Tuning the lattice parameter b of Bi2Te2Se (P2/m) through the share of Te replaced by S

For Bi2Te2Se (P2/m), we search for the share of Te replaced by S that gives a lattice parameter b of 4.3354 Å, within 0.0100 Å, using optB88-vdW as implemented in SIESTA 5.4.2. We compute this quantity only at 0, 25, 50, 75 and 100 %.

The search begins at 75 %, which yields 4.2013 Å.

This lies below the target, and one point cannot show how the value changes, so a second run follows at 50 %. It gives 4.2608 Å.

Drawing a straight line through the two latest results places the target at about 19 %. At the nearest setting, 25 %, we find 4.3340 Å.

The result meets the tolerance, and no further runs are needed.